Tuning the minimum direct gap of MoTeSe (P-3m1) by biaxial strain in the (0001) plane

Using r2SCAN+rVV10 in VASP 6.6.1, we search for the biaxial strain in the (0001) plane that gives MoTeSe (P-3m1) a minimum direct gap of 1.29 eV, within 0.01 eV. The crystal structures had been relaxed with PBE+D3(BJ) before these calculations. The settings available for the runs were 0, +1, +2 and +3 %, and no others.

At 0 %, the first calculation gives 1.38 eV. Because the starting setting was already at the edge of the range, a result that is too high leaves the search with only one direction to move in. Trying +2 % next gives 1.20 eV.

A straight line through the last two runs reaches the target at about +1.0 %. The nearest available setting is +1 %, which gives 1.29 eV. That is close enough to the target of 1.29 eV, and the search stops after three runs.